The aim was to find the strain along [1-100] under uniaxial stress at which the volume per atom of Al2GaIn2Sb5 (R3m) reached 31.688 Å³, within 0.010 Å³. This was done with PET-MAD-S 1.6 calculations in UPET. Runs were possible at -0.5, 0, +0.5 and +1 % and at no intermediate or further settings.

Starting at 0 %, the first result was 31.539 Å³. The result up to this point had been too low. As stretching a crystal usually gives it more volume, +1 % lay on the side that should correct this, and it gave 31.687 Å³. Since this fell within the tolerance, the search stopped after two runs.